**BaTiO3 (Amm2): share of O replaced by Cl required for a given distance to the site's neighbours**

Calculations with PBEsol in VASP 6.6.1 were used to find at which share of O replaced by Cl the distance to the site's neighbours of BaTiO3 (Amm2) came to 2.14 Å, within 0.07 Å. The available settings were limited to 0, 5.56, 8.33 and 16.67 %, and no runs were made at other values.

The search began at 16.67 %, where the calculation gave 2.40 Å. At the outermost setting, the first run had returned a value above the target. The search continued on the one remaining side with 8.33 %, which gave 2.36 Å. The direction was right but the step too short, and a run further on, at 5.56 %, followed, giving 2.34 Å. The result had moved toward the target without reaching it, so 0 %, further in the same direction, was tried next and gave 1.98 Å. No setting met the tolerance. The target of 2.14 Å fell between the results for the neighbouring settings 0 % and 5.56 %, yet both missed it. 0 % came closest, at 1.98 Å. Linear interpolation between the two placed the target at about 2.5 %.